The target was a change in volume per atom of -3.471 % for AlGaAu2S4 (I-4), with a tolerance of 0.200 %, and the setting to find was the pressure. All runs used PET-MAD-S 1.6+D3(BJ) in UPET. The set of settings open to calculation was 1.5, 3, 4.5 and 6 GPa, and nothing else.

I started at 6 GPa, which gave -6.575 %. The result from the first run, made at an end setting, was too low. Because no setting existed past that end, the search could only continue in one direction, and 3 GPa gave -3.584 %. The result was within the tolerance, which ended the search after two runs.